Which of 14 films with (111) faces has a work function of 4.453 eV, within a tolerance of 0.060 eV? To answer this, the work function of individual candidates is calculated in turn with PBE in the unnamed code.

The mean nearest-neighbour distance of each candidate is known from earlier calculations and is listed in the following table.

| candidate | crystal structure | film | mean nearest-neighbour distance (Å) |
|---|---|---|---|
| Ga2Fe3Pt3(111) | – | 8 Å, Pt at the surface | 2.5588 |
| PdSe2(111) | Pa-3 | 7.3 Å | 2.5157 |
| La3In(111) | Cu3Au type | 14.7 Å | 3.4638 |
| Fe3Ge(111) | Cu3Au type | 6.3 Å | 2.5247 |
| Co(111) | fcc | 4.1 Å | 2.3952 |
| FeNi6Pt(111) | – | 8 Å, Fe at the surface | 2.4989 |
| CoSi2(111) | fluorite | 9.3 Å | 2.3059 |
| W(111) | bcc | 4.6 Å | 2.5000 |
| Ti3Au(111) | Cu3Au type | 13.9 Å | 2.8570 |
| Mn3Ga2Fe3(111) | – | 8 Å, Mn at the surface | 2.5735 |
| Ag(111) | fcc | 9.6 Å | 2.9125 |
| TaIr3(111) | Cu3Au type | 9.1 Å | 2.6664 |
| Ni6PtGe(111) | – | 8 Å, Ge at the surface | 2.5281 |
| Ta9Nb2(111) | – | 10 Å, Nb at the surface | 2.7462 |

Earlier results for films with (111) faces show that those with a larger mean nearest-neighbour distance mostly have a smaller work function. This tendency guides the choice of candidates here.

The first candidate is PdSe2(111), with a work function of 5.418 eV. The result is above the target, which points to a crystal with a larger mean nearest-neighbour distance. For Ag(111), with a mean nearest-neighbour distance of 2.9125 Å, the value obtained is 4.476 eV. With this result, the crystal sought has been found, the target of 4.453 eV having been met after two runs.